Identifying a candidate with the required density among crystals that contain bismuth

This section searches 13 crystals that contain bismuth for one with a density of 4.833 g/cm³ within 0.300 g/cm³. Each candidate's density is calculated in turn with PET-MAD-S 1.6, using UPET. For each candidate, the mean atomic mass is available in advance, as follows.

| candidate | structure | mean atomic mass (u) |
|---|---|---|
| AuSn2Bi | P-3m1 | 160.84 |
| YNiBi | half-Heusler | 118.86 |
| InAu3Bi4 | P-3m1 | 192.71 |
| GaBiN2 | P-4m2 | 76.68 |
| OsBiP | Pmn2_1 | 143.39 |
| La2BiClF2 | P4mm | 93.37 |
| WBi2O6 | Cmce | 77.53 |
| KBiS2 | R-3m | 78.05 |
| NaBi | NiAs type | 115.98 |
| AlGaBi2 | P3m1 | 128.67 |
| LiZn4Bi2P | P4/mmm | 89.67 |
| AlInBiP | R3m | 95.44 |
| Rb2Mg2BiSb | P4mm | 91.71 |

The choice is guided by earlier results for crystals that contain bismuth, in which a higher mean atomic mass usually accompanies a higher density.

The first candidate is AlInBiP, whose density comes out at 5.566 g/cm³. The result lies above the target. The next choice, LiZn4Bi2P, has a lower mean atomic mass of 89.67 u and gives 5.457 g/cm³. Since the result is above the target, KBiS2 is chosen next for its lower mean atomic mass of 78.05 u. Its result is 4.729 g/cm³. The result is within tolerance of the target, which identifies this as the crystal sought.